Using VASP and PBE, we sought the pressure at which the density of HfNb7C2N6 (Pmm2) comes to 9.231 g/cm³, with a tolerance of 0.020 g/cm³. The possible settings are 0, 5, 10 and 15 GPa, and no others.

At 0 GPa, the starting value is 8.804 g/cm³. 10 GPa is run next, because the value is too low and pressure raises the density. It gives 9.088 g/cm³. A straight line through the last two runs reaches the target near 15.0 GPa. The nearest available setting, 15 GPa, gives 9.220 g/cm³. That matches 9.231 g/cm³ within tolerance, so the search stops here, after three runs.